The question here is at which pressure the density of TaSe5 (Cmcm) reaches 7.1 g/cm³, within 0.1 g/cm³, and we answer it with rVV10 calculations in the unnamed plane-wave code. What we have to work with is a fixed set of settings, namely 0, 1.5, 3 and 4.5 GPa.

Beginning at 0 GPa, the result is 6.2 g/cm³. What we have so far is too low. Physics helps here: pressure raises the density. Following that, the next setting is 1.5 GPa, and it gives 6.5 g/cm³.

A straight line through the last two runs reaches the target at about 4.5 GPa. The nearest setting we can use is 4.5 GPa, and it gives 7.1 g/cm³. This lands close enough to 7.1 g/cm³, so we are done after three runs.